Target: a band gap of 1.715 eV for Sn2SO (single layer), to within 0.020 eV, by varying the biaxial strain in its plane. Calculations were done with PBE+D3(BJ) in GPAW 26.7.0. Relaxation of the structures had been done with PBEsol ahead of these runs. Only -2, -1, 0, +1 and +2 % can be used as settings for the runs.

The first run, at -2 %, gives 1.378 eV.

The opening run used the end setting and fell short. Only one side of the range is left to try, so the next run uses -1 %, giving 1.450 eV.

A straight line through the last two runs reaches the target at about +2.7 %. The nearest available setting is +2 %, which gives 1.723 eV.

Close enough to 1.715 eV, so the search is complete.